Pressure and the band gap of SiO2 (P3_121)

We look for the pressure that brings the band gap of SiO2 (P3_121) to 6.35 eV (tolerance 0.03 eV), calculating with LDA in Quantum ESPRESSO 7.5. Settings available for runs: 0, 3, 6, 9 and 12 GPa. Intermediate values are not covered.

The first run, at 6 GPa, gives 6.20 eV. This falls short of the target. A run at 12 GPa is needed to see which way to go, and it yields 6.44 eV. A straight line through the last two runs reaches the target at about 9.7 GPa. The nearest available setting is 9 GPa, which gives 6.33 eV. With this result inside the tolerance, the search is complete.